# Picking one of the crystals of space group Pmm2 that contain phosphorus by its minimum direct gap

I was looking for one among 13 crystals of space group Pmm2 that contain phosphorus with a minimum direct gap of 0.76 eV, to within 0.06 eV. Each candidate was calculated in turn in the unnamed code using r2SCAN. I started from the mean nearest-neighbour distance values that earlier calculations had produced for the candidates:

| candidate | mean nearest-neighbour distance (Å) |
|---|---|
| Al6Sb5P | 2.5743 |
| AlGaSbP | 2.4694 |
| AlGaIn2AsP3 | 2.4394 |
| SrHgPBr | 2.7762 |
| Al2GaInP4 | 2.3877 |
| GaIn3P4 | 2.4619 |
| Al3BAsP3 | 2.2725 |
| Al5GaP6 | 2.3699 |
| GaIn5AsP5 | 2.5251 |
| GaIn5SbP5 | 2.5477 |
| Ga2In2AsP3 | 2.4397 |
| AlTlAsP | 2.4716 |
| GaInAsP | 2.4575 |

I relied on a trend seen in earlier results for crystals of space group Pmm2 that contain phosphorus: a larger mean nearest-neighbour distance mostly came with a smaller minimum direct gap.

1. My first pick was GaIn5SbP5, with a result of 0.46 eV.
2. The result was below the target, so the next candidate needed a smaller mean nearest-neighbour distance. I chose AlTlAsP (2.4716 Å), which gave 0.47 eV.
3. That was too low, so I took a crystal with a smaller mean nearest-neighbour distance next: Al2GaInP4, with a mean nearest-neighbour distance of 2.3877 Å. It gave 1.95 eV.
4. From a linear estimate based on the last two results, the target corresponded to a mean nearest-neighbour distance of roughly 2.4552 Å. The closest remaining candidate was GaInAsP, at 2.4575 Å, which gave 0.73 eV.

That matched the target of 0.76 eV within the tolerance, which made this crystal the answer.